Which number of layers gives B2O3 (R-3c) an electron affinity of 3.200 eV, within 0.030 eV? Runs with LDA in SIESTA settle this. Structural relaxation had been carried out beforehand with r2SCAN+rVV10. Only 1, 2, 3 and 4 layers may be used as settings for the runs.

We start at 1 layer and obtain 2.579 eV. Since the first run was already at an end of the range and came out too low, all remaining settings lie on one side. 2 layers is next and gives 2.977 eV. Not far enough yet. Going on to 4 layers gives 3.219 eV. This falls within the tolerance, which ends the search.

For reference, all of the runs are set out below in the order in which they were made.

```
layers  electron affinity (eV)
1                        2.579
2                        2.977
4                        3.219
```